To identify which of 14 crystals that contain sulfur has an elastic constant C33 of 17.8 GPa within 3.0 GPa, we calculate the candidates one at a time with PBE in the unnamed plane-wave code. Earlier calculations provide the volume per atom for every candidate, as the following table shows.

| candidate | structure | volume per atom (Å³) |
|---|---|---|
| LuHS | P4/nmm | 14.5 |
| Ge3TeS2 | P-3m1 | 22.3 |
| CdS | P6_3mc | 26.0 |
| TiZnCS | R3m | 16.8 |
| RbLuSO | R3m | 21.1 |
| Cd2SeS | P4/mmm | 22.2 |
| Li6WGeS8 | P-42m | 27.5 |
| Mg3TeS2 | P3m1 | 26.5 |
| Ba2MnHgS4 | P4/mmm | 30.1 |
| LaHS | P4/nmm | 18.2 |
| Ga2HgS4 | P-42m | 23.6 |
| In2HgS4 | P-42m | 27.0 |
| Zn3CdSe2S2 | P3m1 | 23.2 |
| CuInS2 | P6_3/mmc | 23.6 |

Earlier results for crystals that contain sulfur show that those with a larger volume per atom mostly have a lower elastic constant C33, and this trend guides the choice among the candidates.

A first calculation for CdS gives 87.2 GPa.

Being above the target, this points to a crystal with a larger volume per atom, and Li6WGeS8, at 27.5 Å³, yields 19.5 GPa.

This crystal therefore matches the target of 17.8 GPa, and the search stops after two runs.